One of 11 crystals of space group P4/mmm is to be identified whose phonon-limited resistivity at 300 K comes to 25.4 μΩ cm, within 0.4 μΩ cm. The candidates are calculated in turn with PBEsol in the unnamed plane-wave code.

The following table lists the candidates together with their Drude plasma energy, taken from earlier calculations.

```
candidate  Drude plasma energy (eV)
RhW                             7.2
IrW                             7.4
In2Au                           6.9
Co2RuMo                         5.1
NbNi2Rh                         2.9
InCuAu2                         8.4
ZrVB2                           5.8
Ta2RuW                          4.3
CoW                             6.5
In4CuAu                         7.4
Nb3In                           4.0
```

For crystals of space group P4/mmm, previous calculations indicate that the phonon-limited resistivity at 300 K is mostly lower where the Drude plasma energy is higher. The candidates are selected on this basis. InCuAu2 is calculated first and gives 10.3 μΩ cm. Being below the target, the result points to a crystal with a lower Drude plasma energy. For Nb3In, with 4.0 eV, the calculation gives 25.5 μΩ cm. This crystal is therefore the one sought, and the search ends.